For Sc2Al (P6_3/mmc), the biaxial strain in the (10-10) plane giving a mean nearest-neighbour distance of 2.881 Å, within 0.001 Å, was sought. The runs used PET-OMAD-S in UPET. Runs were available for -0.5, 0, +0.5 and +1 %, and only for these.

Starting at −0.5 %, the calculation returned 2.872 Å. The value so far was too low. Because stretching a crystal usually moves its atoms apart, the next run used 0 %, which gave 2.881 Å. The search ended here, since the result was within the tolerance.